The density of ZnO (wurtzite) should reach 5.654 g/cm³, within 0.010 g/cm³. The biaxial strain in the (0001) plane needed for this is found from r2SCAN calculations in VASP. Calculations are available only at the following settings: -1, 0, +1 and +2 %.

Starting at 0 %, the value comes out as 5.683 g/cm³. The result is too high, and because stretching a crystal usually lowers its density, the next setting is +2 %. It yields 5.581 g/cm³. By a linear estimate, the target lies at about +0.6 %. The next run uses the nearest available setting, +1 %, and gives 5.624 g/cm³. The target of 5.654 g/cm³ falls between the results for 0 % and +1 %, which are neighbours among the available settings. Neither result is within the tolerance, so the search ends without a match. The nearest value, 5.683 g/cm³, comes from 0 %, and linear interpolation places the target at about +0.5 %.